### Tuning the minimum direct gap of B2PN (P-4m2) by strain along [001] under uniaxial stress

The aim is to determine at which strain along [001] under uniaxial stress the minimum direct gap of B2PN (P-4m2) reaches 0.834 eV, within 0.007 eV. This is addressed with calculations at the r2SCAN level in VASP. Calculations are available only at 0, +1.5, +3 and +4.5 %.

The search begins at 0 %, where the result is 0.703 eV. A value that is too low at the very edge of the range leaves only one direction open. Accordingly, +3 % is tried next, with a result of 0.800 eV.

On a linear estimate from the last two points, the target would be met at about +4.1 %. A run at +4.5 %, the nearest setting available, gives 0.838 eV. The value is thus close enough to the target of 0.834 eV, and the search concludes.